Calculations in UPET 0.3.1 with PET-OMat-S are used here. They should find the biaxial strain in the (001) plane at which Nb3V2N5 (I4/mmm) reaches a density of 7.294 g/cm³, within 0.008 g/cm³. We may pick from -1.5, -1, -0.5 and 0 %. No other setting can be run.

The first run, at -0.5 %, gives 7.343 g/cm³. Our value is too high. Because stretching a crystal usually lowers its density, the search moves toward 0 %. That run gives 7.290 g/cm³. That is close enough to 7.294 g/cm³. The search stops after two runs.